## Selection of a crystal by effective electron mass from crystals that contain selenium

The aim is to find which of 13 crystals that contain selenium has an effective electron mass of 0.36 mₑ, within 0.03 mₑ. The effective electron mass is calculated with r2SCAN in the unnamed plane-wave code, one candidate at a time.

From earlier calculations, the candidates have the following band gaps.

```
candidate,structure,band gap (eV)
Sr6SeCN2,P4/mmm,0.34
Zn2HgTe2Se,P3m1,0.47
WMoSe6,P4/n,0.75
Ca2Zn3Te3Se2,R3m,0.99
Mg2Cd2TeSe3,P3m1,1.50
Ga4GeSb2Se,I-42m,0.33
MgCd2Se2S,I-4m2,1.85
Na4SeSO8,F222,4.64
Mg2SnSe3,P-3m1,0.97
AlAuSeS,I2_12_12_1,1.29
Si3SnSe7S,P1,2.27
AlAgSiSe4,I-4,2.32
ZnAg2GeSe2S2,Fmm2,0.44
```

The choice is guided by earlier results for crystals that contain selenium: where the band gap is larger, the effective electron mass is mostly larger as well.

The effective electron mass of Zn2HgTe2Se, the first candidate, comes out as 0.05 mₑ. Too low, so we move to a larger band gap: Mg2Cd2TeSe3, with 1.50 eV, gives 0.16 mₑ. This is too low, so a crystal with a larger band gap is next: Si3SnSe7S, at 2.27 eV. It gives 1.27 mₑ. A linear estimate from the last two results gives a band gap of about 1.64 eV. The closest remaining candidate, MgCd2Se2S at 1.85 eV, yields 0.17 mₑ. No untried candidate has a band gap between 1.85 eV and 2.27 eV, the interval that the results and the search rule give for a target of 0.36 mₑ. The search therefore stops here. The nearest value was 0.17 mₑ, for MgCd2Se2S.